The task is to find a crystal with an ionisation energy of 9.579 eV, within 0.080 eV, among 9 films with (11-20) faces that contain fluorine. The ionisation energy of each candidate is computed separately with PBEsol in GPAW 26.7.0. Values of mean nearest-neighbour distance for the candidates, known from earlier calculations, are given in the table.

| candidate | crystal structure | film | mean nearest-neighbour distance (Å) |
|---|---|---|---|
| LuF3(11-20) | P-3m1 | 3.9 Å | 2.136 |
| TiTl2F6(11-20) | P-3m1 | 5.9 Å | 2.051 |
| KAsF6(11-20) | R-3 | 11.1 Å | 1.897 |
| CsBiClF5(11-20) | – | 8 Å, Cl at the surface | 2.198 |
| CaCdF4(11-20) | R-3m | 3.8 Å | 2.217 |
| CsBiF6(11-20) | R-3 | 12.0 Å | 2.144 |
| Cs2SnF6(11-20) | P-3m1 | 6.3 Å | 2.169 |
| CsBiBrF5(11-20) | – | 8 Å, Br at the surface | 2.220 |
| SrCdF4(11-20) | R-3m | 7.9 Å | 2.301 |

For films with (11-20) faces that contain fluorine, earlier results indicate that the ionisation energy is mostly lower where the mean nearest-neighbour distance is larger. The choice of candidates follows this trend.

1. The first run concerns CsBiBrF5(11-20) and gives 7.687 eV.
2. This is too low, so a crystal with a smaller mean nearest-neighbour distance is tried next: TiTl2F6(11-20), whose mean nearest-neighbour distance is 2.051 Å. It gives 7.534 eV.
3. TiTl2F6(11-20) does not follow the expected trend, and its result lies further from the target. Factors other than the mean nearest-neighbour distance play a part. We continue. Since the value fell short of the target, the next candidate was chosen with a smaller mean nearest-neighbour distance. The calculation for KAsF6(11-20) (1.897 Å) yielded 9.560 eV.

This is the required crystal. The search took three runs.